The aim is to find, among 12 crystals that contain molybdenum, a crystal whose density of states near the Fermi level is 0.246 states/eV per atom within 0.030 states/eV per atom. Each candidate is calculated in turn with HSE06 in the unnamed code. Geometries come from a prior relaxation with r2SCAN. The mean atomic mass of each candidate is already known:

| candidate | structure | mean atomic mass (u) |
|---|---|---|
| NbMo3CN3 | P3m1 | 54.3 |
| Ti2Mo | I4/mmm | 63.9 |
| Ti3MoSi4 | Pmm2 | 44.0 |
| Ta3Mo | Fm-3m | 159.7 |
| ZrMo3CN3 | P3m1 | 54.1 |
| VMoN2 | P-6m2 | 43.7 |
| TiTaMo2Si4 | Pmm2 | 66.6 |
| WMo | P4/nmm | 139.9 |
| V2Mo | I4/mmm | 65.9 |
| MoSi3C4 | P3m1 | 28.5 |
| MoSiC2 | R3m | 37.0 |
| ZrMoN2 | P-6m2 | 53.8 |

Earlier results for crystals that contain molybdenum show that those with a higher mean atomic mass mostly have a higher density of states near the Fermi level, and this guides the choice. The first candidate is Ti3MoSi4, and its density of states near the Fermi level comes out as 0.321 states/eV per atom. That is too high, so a crystal with a lower mean atomic mass comes next: MoSiC2, with 37.0 u. It gives 0.259 states/eV per atom. Its result matches the target of 0.246 states/eV per atom within the tolerance, and the search stops after two runs.